At what pressure does the lattice parameter c of BaSr2Hf4PbO12 (I4/mmm) come to 16.335 Å (within 0.020 Å)? To find out, we ran PBE calculations in VASP 6.6.1. The available settings are 0, 5, 10 and 15 GPa, and no others can be run.

The first result, at 0 GPa, is 16.625 Å. Running 10 GPa next gives 16.325 Å. The choice of side comes from the fact that pressure usually shortens the lattice parameters, and the value before it was too high.

That lands within the tolerance, so we are done after two runs. If we interpolate between the runs, the value would be exactly 16.335 Å at about 9.67 GPa.